Which of the 8 crystals with the fluorite structure reaches a formation energy of −3.285 eV/atom, within 0.200 eV/atom? To answer this, vdW-DF-C09 calculations in SIESTA are run for one candidate at a time.

From earlier calculations, the mean nearest-neighbour distances of the candidates are as follows.

```
candidate,mean nearest-neighbour distance (Å)
ZrO2,2.199
PtSi2,2.518
CaSi2,2.846
NiCu2,2.337
NiSi2,2.350
HfO2,2.184
SnO2,2.225
PdSi2,2.516
```

In earlier results for crystals with the fluorite structure, the formation energy is mostly higher where the mean nearest-neighbour distance is larger. This is used to choose the next candidate.

For PtSi2, the first candidate, the formation energy comes out as −0.402 eV/atom.

Too high. Next comes ZrO2, whose mean nearest-neighbour distance is smaller, at 2.199 Å, and its result is −3.734 eV/atom.

Linear estimation from the last two results suggests a mean nearest-neighbour distance of about 2.242 Å. With 2.225 Å, SnO2 is the nearest candidate left. It yields −1.629 eV/atom.

After three runs, the screen ends without a match. Going by the results so far and the rule that guided the search, the wanted crystal should have a mean nearest-neighbour distance between 2.199 Å and 2.225 Å, yet none of the untried candidates falls in that range. The closest result was that of ZrO2, with −3.734 eV/atom.